## Screening crystals that contain germanium for a specified volume per atom

Calculations with PBE+D3 in SIESTA were used to find, among 16 crystals that contain germanium, one whose volume per atom is 32.0 Å³, within 0.7 Å³. One candidate was calculated at a time.

For each candidate, the mean atomic mass, which was known beforehand, is given in the following table.

```
candidate           mean atomic mass (u)
Zn4Si2GeSnN8 (P1)                     39
SiGe5Sn2 (Fmm2)                       79
ZnGeP2 (Pna2_1)                       50
GeO2 (P4_2/mnm)                       35
Li2CdGeO4 (C222_1)                    33
ZnGeAs2 (I-42d)                       72
SiGe2SnO8 (P2)                        35
MgZnSiGeO6 (R3)                       29
ZnCu2GeSe4 (I-42m)                    73
Si2GeSnO8 (Pmmm)                      31
SiGe5Sn2 (Aem2)                       79
SiGeO4 (Cmmm)                         27
GeSnSb4Te8 (Cm)                      121
SiGeAs2O (P2_1)                       53
ZnBeGe2As2P2 (C2)                     54
ZnCu2GeTe4 (I-42m)                    97
```

In the search, use was made of earlier results for crystals that contain germanium, which show that a larger volume per atom is mostly found together with a higher mean atomic mass.

First, ZnBeGe2As2P2 was calculated, with a result of 20.2 Å³. Too low, so the search moved to a higher mean atomic mass, choosing ZnCu2GeTe4 at 97 u. It gave 27.4 Å³. To bring the result up, GeSnSb4Te8 was taken next, as its mean atomic mass of 121 u is higher. It gave 32.3 Å³. With this value the target of 32.0 Å³ is reached within the tolerance, and this crystal was taken as the answer after three runs.